The aim is to find, among 11 crystals that contain antimony, one with a shear modulus of 24.97 GPa (tolerance 1.00 GPa). Candidates are calculated one by one using MACE-MPA-0 in MACE 0.3.16.

Values of volume per atom from earlier calculations are listed for every candidate below.

```
candidate   structure  volume per atom (Å³)
Ni6Sn2BiSb       Pmm2                16.323
BiSb        rock salt                32.522
GaInSbP          Pmm2                28.002
Ga2SbP          P-4m2                24.959
Sc5NiSb3     P6_3/mcm                21.265
GeSb7             R3m                31.306
In4SbP2N          R3m                25.759
In5SbP4           I-4                28.165
SrCaSb         I4/mmm                34.785
ZnCdSb2O7        Imma                12.452
GaB3SbP3          R3m                15.175
```

For crystals that contain antimony, earlier results link a larger volume per atom to a lower shear modulus in most cases, so candidates were chosen with this in mind. Starting with Ga2SbP, the calculated shear modulus is 32.19 GPa. Too high. Moving to a larger volume per atom, the search takes In5SbP4, at 28.165 Å³, which returns 25.32 GPa. This crystal meets the target within the tolerance, and the search finished after two runs.